# Adjusting the lattice parameter a of NbN (rock salt) by varying the pressure

This section shows how the pressure needed for a lattice parameter a of 4.440 Å in NbN (rock salt) can be found by calculation. We accept a deviation of 0.001 Å and use r2SCAN in VASP 6.6.1. It should be kept in mind that runs are possible at 0, 1.5, 3 and 4.5 GPa and at no other settings.

The first run, at 0 GPa, gives 4.449 Å. Our result is too high, and we use what is known to decide the next step. As pressure usually shortens the lattice parameters, the appropriate setting is 3 GPa. With it we obtain 4.436 Å.

The last two runs define a straight line, which crosses the target at approximately 2.1 GPa. At the nearest available setting, 1.5 GPa, we obtain 4.442 Å. The search ends without a setting that meets the tolerance. The target of 4.440 Å lies between the results for 1.5 GPa and 3 GPa, which are neighbouring settings, but neither result is close enough. The closer of the two is 1.5 GPa, with 4.442 Å. A straight line between the two results reaches the target at about 2.0 GPa.